Locating a crystal with a given Debye temperature among crystals of space group Pmmm that contain nickel

Among 13 crystals of space group Pmmm that contain nickel, which one has a Debye temperature of 489.3 K, to within 9.0 K? Each candidate is calculated in turn with PET-OMat-S, using UPET 0.3.1.

Earlier calculations give the mean nearest-neighbour distance of each candidate, as listed in the table below.

\begin{tabular}{lr}
\hline
candidate & mean nearest-neighbour distance (Å) \\
\hline
NbCoNiIr & 2.6377 \\
Fe2CoNi5 & 2.4765 \\
Mn2NiPt & 2.6027 \\
NiCuAgSn & 2.6895 \\
Fe2CoNi4Pt & 2.4999 \\
NiPdPtRu & 2.6964 \\
AlNi2Cu2IrMo2 & 2.6271 \\
NiAg2Pd & 2.7351 \\
InNiAu2 & 2.8790 \\
NiPtIr2 & 2.6373 \\
NbCoNiRu & 2.6454 \\
Al4NiCu2Ag & 2.5777 \\
Fe3CoNi5Pt3 & 2.5286 \\
\hline
\end{tabular}

Previous work on crystals of space group Pmmm that contain nickel shows that a larger mean nearest-neighbour distance mostly comes with a lower Debye temperature, which gives us a sensible order in which to try the candidates.

1. The first candidate is NiCuAgSn, whose Debye temperature comes out at 257.4 K.
2. Too low. A smaller mean nearest-neighbour distance should help, so Fe2CoNi5 is next, with a mean nearest-neighbour distance of 2.4765 Å. It gives 491.4 K.

That matches the target of 489.3 K within the tolerance, and the search is complete after two runs.